## Dependence of the mean nearest-neighbour distance of Ga4TeSe3 (P3m1) on biaxial strain in the (0001) plane

The task is to locate the biaxial strain in the (0001) plane for which the mean nearest-neighbour distance of Ga4TeSe3 (P3m1) equals 2.4898 Å, with a tolerance of 0.0009 Å. All runs use RPBE+D3 in GPAW. Runs can be carried out at -3, -2, -1 and 0 %, and at no other settings.

Starting at 0 %, the calculation returns 2.5030 Å. As the result is too high and stretching a crystal usually moves its atoms apart, the search moves to −1 %. That run gives 2.4966 Å. According to a linear estimate from the last two runs, the target lies at about −2.1 %. A run at the nearest available setting, −2 %, gives 2.4903 Å. This lies within the tolerance, and the search ends.